The aim here is to find the pressure at which CsPbI3 (cubic perovskite) has a maximum zone-centre phonon frequency without LO shift of 133.57 cm⁻¹, give or take 3.00 cm⁻¹. Each run uses PET-MAD-S 1.6+D3(BJ) in UPET 0.3.1. Runs can be done only at 0, 1, 2, 3 and 4 GPa, and at no other settings.

Run one is at 0 GPa and comes out at 88.32 cm⁻¹. Run one used an extreme setting, and its value was too low. That leaves settings on one side only, and 1 GPa comes next, giving 107.08 cm⁻¹.

Drawing a straight line through the last two results puts the target near 2.4 GPa. We run the nearest available setting, 2 GPa, and get 121.70 cm⁻¹. The last two runs, joined by a straight line, suggest about 2.8 GPa. At 3 GPa, the nearest setting on offer, the result is 133.98 cm⁻¹. This is close enough to 133.57 cm⁻¹, and the search ends.